# Screening films that contain gold by surface energy

The surface energy should be 0.94 J/m², within 0.03 J/m². Candidates: 13 films that contain gold, calculated in turn with EAM in LAMMPS 22 Jul 2025.

From earlier calculations, the mean nearest-neighbour distance of each candidate is known:

```
candidate      crystal structure    film  mean nearest-neighbour distance (Å)
Ag2Au(10-11)           CdI2 type   9.6 Å                                2.809
Ni2Au(100)                  C2/m   6.5 Å                                2.533
Co3Au(111)            Cu3Au type   4.2 Å                                2.516
CuAu2Pt3(100)               C2/m   4.3 Å                                2.589
AgAuPt2(010)                C2/m   5.6 Å                                2.634
Zr4CoAu(100)                I422   6.7 Å                                2.761
AgAu(101)                 P4/mmm   9.6 Å                                2.767
Cu3Au(111)            Cu3Au type  10.9 Å                                2.588
Ni3Au2(10-11)               R-3m   4.7 Å                                2.479
AgAu3(010)                  C2/m   4.3 Å                                2.672
AuPd(110)              CsCl type  13.7 Å                                2.708
TiAg2Au(110)              P4/mmm   4.8 Å                                2.788
TiAu3(100)                I4/mmm   4.3 Å                                2.772
```

Among films that contain gold, a larger mean nearest-neighbour distance has mostly gone with a lower surface energy in earlier results. The search uses this to pick candidates.

First candidate: AgAu3(010), surface energy 1.16 J/m². Too high, so a crystal with a larger mean nearest-neighbour distance is next: Zr4CoAu(100) (mean nearest-neighbour distance 2.761 Å). It gives 1.33 J/m². The rule of thumb fails for Zr4CoAu(100): its result moved away from the target. So mean nearest-neighbour distance is not the only factor. The search goes on. To bring the value down, Ag2Au(10-11) is chosen for its larger mean nearest-neighbour distance (2.809 Å). Result: 0.92 J/m². Result for Ag2Au(10-11): 0.92 J/m², which meets the target.